## The strain normal to the plane of Si2GeSnO8 (Pm) as a function of biaxial strain in the (001) plane

At which biaxial strain in the (001) plane does the strain normal to the plane of Si2GeSnO8 (Pm) reach 0.94 %, within 0.20 %? We answered this with calculations using PBEsol in the unnamed code. The available runs are restricted to -1.5, -0.75, +0.75 and +1.5 %, and intermediate settings were not computed.

Starting at +1.5 %, we obtain −1.58 %. It is known that a crystal that is stretched in a plane usually gets thinner across it. As the value so far is too low, the search turned to −0.75 %, where the result was 0.81 %. This lies within the tolerance around the target of 0.94 %, so the search ends after two runs.